The task: among 9 films that contain phosphorus, find a crystal with an ionisation energy of 4.7 eV, within 0.1 eV. SIESTA with RPBE calculates one candidate after another. We use crystal structures that PBEsol relaxed beforehand. Earlier calculations provide the following values of the band gap for the candidates.

```
candidate,crystal structure,film,band gap (eV)
Al5AsP2N2(11-20),R3m,5.4 Å,0.6
AlIn3P4(11-20),P3m1,6.1 Å,1.3
AgPS3(010),C2/m,10.1 Å,1.5
AlInSbP(11-20),R3m,4.2 Å,1.8
Al3As2P(100),I-4m2,9.9 Å,0.8
Ga3As2P(10-10),P6_3mc,10.2 Å,1.1
ScPO4(110),I4_1/amd,4.7 Å,4.1
AlIn2AsP2(11-20),P3m1,6.1 Å,0.6
In4AsP2N(11-20),R3m,4.0 Å,1.8
```

To choose among the candidates, the search uses what earlier results show for films that contain phosphorus, namely that a larger band gap mostly comes with a higher ionisation energy. The first candidate, AgPS3(010), gives 5.1 eV. Since the value is too high, we choose Ga3As2P(10-10), with a smaller band gap of 1.1 eV. The calculation gives 4.7 eV. The crystal thus fulfils the condition, and the search ends after two runs.